The problem is to find which of 15 crystals that contain indium has a formation energy of -0.4081 eV/atom, within 0.0900 eV/atom. The formation energy is calculated with SevenNet-0 in SevenNet, for one candidate at a time. The volume per atom of each candidate is known from earlier calculations and is listed in the following table.

| candidate | structure | volume per atom (Å³) |
|---|---|---|
| AlInCu2Sn2O8 | C2/m | 12.33 |
| AlInTe3 | P6_3/mmc | 32.42 |
| LuInO3 | P6_3/mmc | 14.07 |
| Al3In3Sb2As3P | P31m | 28.03 |
| GaIn6P7 | R3m | 25.62 |
| AlInAsP | Pmm2 | 24.77 |
| In8As5P3 | Pm | 28.23 |
| GaIn3Sb4 | P-43m | 34.91 |
| Ba2LiInO4 | P4/mmm | 18.68 |
| YScInN3 | C2/m | 13.17 |
| AlInO3 | R3m | 11.26 |
| BaSr3In4O10 | P1 | 16.56 |
| Ga3In3SbAs5 | Pm | 27.69 |
| In6AsP5 | P3m1 | 26.82 |
| GaIn2N3 | Cc | 14.50 |

For crystals that contain indium, earlier results indicate that the formation energy is mostly higher where the volume per atom is larger. The choice of candidate is guided accordingly.

Starting with YScInN3, we obtain -1.1449 eV/atom.

The value lies below the target, which points to a crystal with a larger volume per atom. For Ba2LiInO4, with 18.68 Å³, the result is -2.0581 eV/atom.

Contrary to the guide, the value for Ba2LiInO4 departs from the target. The volume per atom does not account for everything, and the search is continued. Since the value is too low, the next candidate should have a larger volume per atom. We choose AlInTe3 (32.42 Å³), which gives -0.2791 eV/atom.

This is too high, so a crystal with a smaller volume per atom is taken next: Al3In3Sb2As3P, with a volume per atom of 28.03 Å³. It gives -0.2827 eV/atom.

As the result is too high, we proceed to In6AsP5, whose volume per atom of 26.82 Å³ is smaller. The calculation gives -0.2128 eV/atom.

The rule of thumb fails for In6AsP5, whose result lies further from the target. Other factors besides the volume per atom must play a part. We continue the search. As the result is too high, we proceed to AlInAsP, whose volume per atom of 24.77 Å³ is smaller. The calculation gives -0.3908 eV/atom.

The value is within the tolerance of the target, and this crystal is the one sought.